### Adjusting strain along [0001] under uniaxial stress to reach a target minimum direct gap for Mg4SiGeO8 (P3m1)

I want the strain along [0001] under uniaxial stress that brings the minimum direct gap of Mg4SiGeO8 (P3m1) to 4.04 eV, within 0.01 eV, and I find it through WC calculations in Quantum ESPRESSO. I took the structures from an earlier relaxation with r2SCAN. Only the following settings can be used for a run: -1.6, -0.8, 0, +0.8 and +1.6 %.

I start at 0 %, which gives 3.99 eV. Since the result is too low and one point does not show the direction, I add a run at -1.6 %. It yields 4.09 eV. A linear estimate from the last two runs puts the target near -0.80 %, so I run at -0.8 %, the closest setting available. It gives 4.04 eV. The search is complete after three runs, as the result falls within the tolerance.